From a set of 9 crystals that contain copper, a crystal with a maximum zone-centre phonon frequency without LO shift of 176.50 cm⁻¹, allowing a deviation of 20.00 cm⁻¹, is to be found. Each candidate is calculated individually in SevenNet at the SevenNet-0 level.

Values of volume per atom from earlier calculations are given for each candidate in the following table.

```
candidate,structure,volume per atom (Å³)
TiNbCu2,P4mm,14.7
Co2CuRu,C2/m,12.0
NiCu2Te3,P-6m2,24.8
KVCuN2,P-4m2,15.2
AlGaCu2O4,P2/m,10.8
Mg3CuO4,P2/m,9.6
CuBiSe2,R3m,28.0
Zr3Ga2Cu4,P-62m,16.2
CuSi2SnO6,C2/c,13.2
```

For crystals that contain copper, it is known from earlier results that a larger volume per atom is mostly accompanied by a lower maximum zone-centre phonon frequency without LO shift. This trend is used to select the next candidate.

1. The calculation of KVCuN2 is carried out first and gives 389.29 cm⁻¹.
2. The last result exceeds the target. A candidate with a larger volume per atom is therefore calculated: Zr3Ga2Cu4 (16.2 Å³), which yields 207.66 cm⁻¹.
3. This result is above the target, so a crystal with a larger volume per atom is taken next: NiCu2Te3, whose volume per atom is 24.8 Å³. It gives 223.31 cm⁻¹.
4. Contrary to expectation, NiCu2Te3 gives a value further from the target. This indicates that the volume per atom is not all that counts, and further candidates are considered. A larger volume per atom is sought in the next candidate because the last result lies above the target. This leads to CuBiSe2, with 28.0 Å³, which gives 169.11 cm⁻¹.

This is within the tolerance around the target of 176.50 cm⁻¹, so this crystal is the one sought. The search is ended after four runs.